**Finding a crystal with a set maximum zone-centre phonon frequency without LO shift among crystals of space group P2_1/c**

Which of 11 crystals of space group P2_1/c had a maximum zone-centre phonon frequency without LO shift of 785 cm⁻¹, within 20 cm⁻¹? We calculated one candidate after another with PET-OMat-S in UPET.

From earlier calculations, the candidates had the following values of bulk modulus:

| candidate | bulk modulus (GPa) |
|---|---|
| HfSnS4 | 61 |
| MnTeSe | 96 |
| MgNiTe4 | 51 |
| Rb2SrPbBr6 | 16 |
| YNbO4 | 168 |
| ScNbO4 | 192 |
| SrVAs2 | 37 |
| ZnCuS4 | 70 |
| TaFeO4 | 192 |
| Al9Pt2 | 110 |
| CoAgAs4 | 94 |

For crystals of space group P2_1/c, a higher bulk modulus had mostly come with a higher maximum zone-centre phonon frequency without LO shift in earlier results, so the search followed that trend.

We started with SrVAs2, which gave 339 cm⁻¹. The result was below the target, so YNbO4 came next, at a higher bulk modulus of 168 GPa. It gave 782 cm⁻¹. That matched the target of 785 cm⁻¹, so the search stopped after two runs.